### Identifying a crystal with a set band gap among crystals of three elements

One at a time, 9 crystals of three elements are calculated with PBEsol+D3(BJ) in the unnamed plane-wave code until one gives a band gap of 4.92 eV within 0.20 eV. Below, the candidates are listed with their known mean atomic mass.

```
candidate                  mean atomic mass (u)
KNiF3 (cubic perovskite)                  30.96
LiInTe2 (chalcopyrite)                    94.24
CsPbI3 (cubic perovskite)                144.16
CuInS2 (chalcopyrite)                     60.62
NaHF2 (R-3m)                              15.50
Mo3Te6H (P1)                             105.45
CaTiO3 (Pnma)                             27.19
KZnF3 (cubic perovskite)                  32.29
MgAl2O4 (spinel)                          20.32
```

Earlier results for crystals of three elements indicate that those with a higher mean atomic mass mostly have a smaller band gap, which is used to guide the search.

The calculation for KNiF3 comes first and returns 0.39 eV.

Since the value is too low, NaHF2 is tried next, having a lower mean atomic mass of 15.50 u. It yields 7.01 eV.

Linear estimation from the latest pair suggests a mean atomic mass near 20.38 u, so MgAl2O4 (20.32 u) is next, yielding 5.37 eV.

A higher mean atomic mass is needed, and CaTiO3 (27.19 u) is calculated next, returning 2.46 eV.

Combining the completed calculations with the search criterion places the mean atomic mass of the sought crystal between 20.32 u and 27.19 u. None of the untested candidates lies within this window. Among the crystals computed so far, MgAl2O4 came closest, with 5.37 eV.